This section seeks the shear strain between [1-100] and [0001] at which ScAlInN3 (P3m1) attains a band gap of 0.82 eV, to within 0.01 eV, using AM05 as implemented in SIESTA. Before these calculations were carried out, the crystal structures had been relaxed with a different method, PBE. Calculations are available only at 0, +1.8, +3.6 and +5.4 %, so the answer can be given only in terms of these settings.

The search begins at 0 %, where the calculation yields 0.93 eV.
The opening run used a setting at the limit of the range, and its value turned out to be too high. This left only one side of the range open, so the search moved on to +3.6 %, where the value was 0.81 eV.
No further calculation is required, as this result already lies within the tolerance.
By interpolation between the runs, a value of exactly 0.82 eV corresponds to a setting of about +3.30 %.